Finding a crystal with the right elastic constant C11 among crystals of two elements

Among 10 crystals of two elements, we are looking for one with an elastic constant C11 of 32.9 GPa, within 7.0 GPa. We compute the elastic constant C11 for one crystal after another, using PBEsol in SIESTA. Each candidate's mean nearest-neighbour distance is already known from earlier calculations, and the table collects them:

```
candidate           mean nearest-neighbour distance (Å)
CsBr (CsCl type)                                  3.659
Ge3Sn5 (P-43m)                                    2.700
ScF3 (ReO3 type)                                  2.012
WSe3 (P4/nmm)                                     2.355
Cu3Pt (Cu3Au type)                                2.592
TiZn3 (Cu3Au type)                                2.716
ZnTe (rock salt)                                  2.821
AgAu3 (Cu3Au type)                                2.885
La3Pb (Cu3Au type)                                3.556
ZnO (P4_2/mnm)                                    1.945
```

Earlier results give a useful rule for crystals of two elements: where the mean nearest-neighbour distance is larger, the elastic constant C11 is mostly lower. We let this guide the choice. We begin with ZnO. The calculation gives 151.4 GPa. The result exceeds the target, so a larger mean nearest-neighbour distance is needed. AgAu3 has 2.885 Å and gives 169.4 GPa. That went the wrong way: AgAu3 took us away from the target. The mean nearest-neighbour distance is only a rough guide. To lower the result, a candidate with a larger mean nearest-neighbour distance is needed, and CsBr (3.659 Å) is calculated next, giving 34.8 GPa. We can stop here. CsBr comes out at 34.8 GPa, which is on target, after three runs.